Maximum atomic spin moment of crystals that contain chromium: screening for a target value

Target: maximum atomic spin moment of 2.132 μB, within 0.070 μB, among 13 crystals that contain chromium. Method PBEsol, program Quantum ESPRESSO, one candidate per run.

The mean nearest-neighbour distance of each candidate, taken from earlier calculations, is listed below.

| candidate | structure | mean nearest-neighbour distance (Å) |
|---|---|---|
| CrTe | rock salt | 2.813 |
| ZrHfCr4N6 | P3m1 | 2.092 |
| Ti7CrN8 | P-3m1 | 2.106 |
| Nb4CrN5 | P-6m2 | 2.168 |
| KCrS2 | R-3m | 2.579 |
| CrCuTeSe | P3m1 | 2.630 |
| CrRu2Si | Heusler | 2.535 |
| HfCrWN3 | P3m1 | 2.119 |
| HfTi2CrN4 | Pmmm | 2.084 |
| Hf4TiCrC2N4 | Amm2 | 2.138 |
| CrAuO2 | R-3m | 2.004 |
| CrAgTe2 | P-3m1 | 2.807 |
| ZrCrCN | R3m | 2.135 |

Previous results show that, for crystals that contain chromium, the mean nearest-neighbour distances and maximum atomic spin moments mostly rise together: a larger mean nearest-neighbour distance goes with a larger maximum atomic spin moment. The choice was made accordingly.

First run, HfCrWN3: maximum atomic spin moment 1.912 μB. To raise the value, Hf4TiCrC2N4 is calculated (mean nearest-neighbour distance 2.138 Å, larger): 2.194 μB. This crystal is the one sought, and the search ends here.